Our question is which of 8 crystals of four elements has an effective hole mass of 0.702 mₑ, allowing a tolerance of 0.030 mₑ. We calculate the effective hole mass with r2SCAN+D4 in the unnamed plane-wave code, one candidate after another. The minimum direct gap of each candidate is already known from earlier calculations, and the table below lists it.

| candidate | structure | minimum direct gap (eV) |
|---|---|---|
| LiMg2InS4 | I-42m | 3.32 |
| AlIn2AsP2 | P3m1 | 1.17 |
| MgAg2SiS4 | Pmn2_1 | 2.19 |
| Al2Ga3SbAs4 | R3m | 0.47 |
| AlGa4InAs6 | R3 | 0.87 |
| Al4GaAsP4 | R3m | 2.31 |
| AlGa4InP6 | R3 | 1.73 |
| Zn2GaPN4 | I-4 | 3.46 |

Earlier results for crystals of four elements show that those with a larger minimum direct gap mostly have a larger effective hole mass as well, and we can use this to guide our choice.

To get started, we calculate AlGa4InP6 and obtain 0.307 mₑ.

Since the result is too low, the next candidate should have a larger minimum direct gap. LiMg2InS4, at 3.32 eV, gives 0.688 mₑ.

Since this result falls within the tolerance, we have found the crystal that matches 0.702 mₑ, after two runs.